### Pressure required for a target bulk modulus in Ba (bcc)

Calculations with PBEsol, carried out in Quantum ESPRESSO, were used to determine the pressure at which the bulk modulus of Ba (bcc) equals 13.00 GPa within 0.60 GPa. Calculations are available only at the following settings: 0, 1.5, 3, 4.5 and 6 GPa.

The first run, at 4.5 GPa, gives 19.69 GPa. Being too high, the result calls for a second run. With no direction known from one run, 6 GPa is chosen, giving 22.03 GPa. A linear estimate from the last two results places the target near 0.2 GPa. The closest setting, 0 GPa, gives 9.29 GPa. On a straight line through the last two results, the target lies at approximately 1.7 GPa. At 1.5 GPa, the closest available setting, the value is 12.90 GPa. The result is close enough to 13.00 GPa, so no further runs are needed. The search took four runs.